For InAgSe2 (I-42d), the thickness of a film with (110) faces that gives an ionisation energy of 5.879 eV, within 0.002 eV, is sought with r2SCAN calculations in VASP 6.6.1. The search is limited to runs at 4.3, 6.4, 8.6 and 10.7 Å.

Starting at 6.4 Å gives 5.897 eV. Too high so far. With a single run the direction is unknown, so 8.6 Å is tried next: 5.884 eV.

Not far enough yet. Continuing to 10.7 Å gives 5.880 eV. This is within tolerance of the target, 5.879 eV, and the search ends after three runs.